At which share of In replaced by Ga does the lattice parameter a of In4AsP3 (Amm2) reach 4.07 Å, within 0.02 Å? We answer this with vdW-DF-cx calculations in SIESTA. The calculations can be set up for the following settings and no others: 0, 25, 50, 75 and 100 %.

Starting at 75 % gives 4.00 Å. Since the value is too low and the direction is unknown, we try 25 %. This gives 4.16 Å. Fitting a straight line to the last two results puts the target near 53 %. The run at 50 %, the nearest setting, gives 4.08 Å. The deviation from the target of 4.07 Å is within the tolerance, so no further runs are needed.